Finding the biaxial strain in the (0001) plane that gives Sn3Se2S4 (P3m1) a chosen minimum direct gap

For Sn3Se2S4 (P3m1), the task is to find the biaxial strain in the (0001) plane at which the minimum direct gap equals 1.06 eV to within 0.03 eV. The runs below are PBE+D3(BJ) calculations done in GPAW. Calculations are available at 0, +1.2, +2.4 and +3.6 % and at no other settings.

The first run, at +3.6 %, gives 0.48 eV.

The first run used a setting at one end of the range, and its value came out too low. Only settings on one side remain, so the next run uses +1.2 %. It gives 1.06 eV. That is close enough to 1.06 eV, and no further runs are needed.